The goal is to find, among 10 crystals that contain gallium, a crystal whose Debye temperature is 358.91 K to within 6.00 K. The Debye temperature was computed with MACE-MPA-0 in MACE 0.3.16, candidate by candidate. Here is the mean nearest-neighbour distance for each candidate, taken from earlier calculations:

| candidate | mean nearest-neighbour distance (Å) |
|---|---|
| LiGaPb2O6 (P-31m) | 2.0874 |
| Ga2PN (P3m1) | 2.0900 |
| Al4GaSb5 (Cm) | 2.6846 |
| RbGaTe2 (P6_3/mmc) | 3.0772 |
| GaIn3S6 (R3) | 2.5129 |
| Al2GaIn2As2P3 (Pm) | 2.4581 |
| ScTaGa2Ag2 (Pmc2_1) | 2.6311 |
| MgAlGa3CdS8 (R3m) | 2.4548 |
| Ga4CO4 (Cmc2_1) | 1.9038 |
| Al2Ga4P3N3 (Cm) | 2.0792 |

Among crystals that contain gallium, the earlier data show mean nearest-neighbour distance and Debye temperature mostly moving in opposite directions: a larger mean nearest-neighbour distance usually means a lower Debye temperature. The choice of candidates follows that.

First up: Al2Ga4P3N3, with a Debye temperature of 427.48 K.

That's above the target. Next is Al2GaIn2As2P3, whose mean nearest-neighbour distance is larger at 2.4581 Å, and it gives 324.87 K.

Drawing a straight line through the previous two points, the target should be near a mean nearest-neighbour distance of 2.3324 Å. The nearest remaining candidate is MgAlGa3CdS8, at 2.4548 Å, which gives 337.14 K.

That's below the target. Next is Ga2PN, whose mean nearest-neighbour distance is smaller at 2.0900 Å, and it gives 361.91 K.

This crystal fits 358.91 K, which means the search is over after four runs.